The task is to find, among 11 crystals that contain zirconium, one with a Debye temperature of 511.4 K, within 10.0 K. Candidates are calculated one by one with PET-OMAD-S in UPET 0.3.1. From earlier calculations, the mean nearest-neighbour distance is known for every candidate. It is listed below.

| candidate | mean nearest-neighbour distance (Å) |
|---|---|
| MgZr2IN3 (P4/mmm) | 2.29 |
| ZrNiSi (Pnma) | 2.46 |
| ZrNbSiGe (Pmm2) | 2.64 |
| ZrZnIr2 (Heusler) | 2.71 |
| ZrHfCN (P4/mmm) | 2.29 |
| ZrBeSi (P6_3/mmc) | 2.36 |
| Zr2SiGeO8 (I-4) | 1.79 |
| Zr2Nb2CN3 (P4mm) | 2.19 |
| ZrHf3Si4Se2S2 (I4mm) | 2.62 |
| ZrHf3 (Imm2) | 3.10 |
| ZrMoSi (Pnma) | 2.58 |

In crystals that contain zirconium, the Debye temperature is mostly lower where the mean nearest-neighbour distance is larger. Earlier results show this, and we use it to choose.

First candidate: Zr2SiGeO8, giving 624.0 K. The result is above the target. So the next pick is Zr2Nb2CN3, with a larger mean nearest-neighbour distance of 2.19 Å. It gives 636.6 K. Zr2Nb2CN3 breaks the rule of thumb. Its result lies further from the target. Other factors besides the mean nearest-neighbour distance matter. The search continues. Since the result is too high, the next candidate has a larger mean nearest-neighbour distance. This is ZrMoSi, with 2.58 Å. Its result: 498.0 K. The value falls short. The choice moves to a smaller mean nearest-neighbour distance: ZrNiSi, at 2.46 Å. It gives 506.6 K. This crystal matches the target 511.4 K. The search stops after four runs.